The search covers 11 crystals that contain lead. The goal is a band gap within 0.1 eV of 4.7 eV, computed with PBE in Quantum ESPRESSO 7.5 for one candidate after another. The formation energy of every candidate is known from earlier calculations and listed below.

```
candidate     structure  formation energy (eV/atom)
BaPbI2F2           R-3m                     -1.9307
ZrTi2Pb3O9           Pm                     -2.3701
CsPbIF2            Pmmm                     -2.0515
Sr2ZrPbO6        P4/mbm                     -2.4854
Pb5Te2Se3          C2/m                     -0.4976
CaPbF4             R-3m                     -3.1395
Si4SnPbC4          Imm2                      0.2581
Zr3Sn2Pb5O15        R3m                     -2.0401
LaAgPbSb         P4/nmm                     -0.5006
NbSnPb2O6        P4/mmm                     -1.6267
VNi2Pb          Heusler                      0.2023
```

In earlier results on crystals that contain lead, the band gap was mostly smaller for those with a higher formation energy. This trend guides the choice.

The search starts with CsPbIF2, which yields 2.9 eV. Since the value falls short of the target, we pick Sr2ZrPbO6, with a lower formation energy of -2.4854 eV/atom. Its result is 1.2 eV. The result for Sr2ZrPbO6 moved away from the target, against the rule of thumb, so the formation energy is not all that counts. The search continues. To raise the value, the next choice has a lower formation energy: CaPbF4, with -3.1395 eV/atom, giving 4.7 eV. With this result, the crystal fits the target of 4.7 eV, and no further candidates are needed. The search took three runs.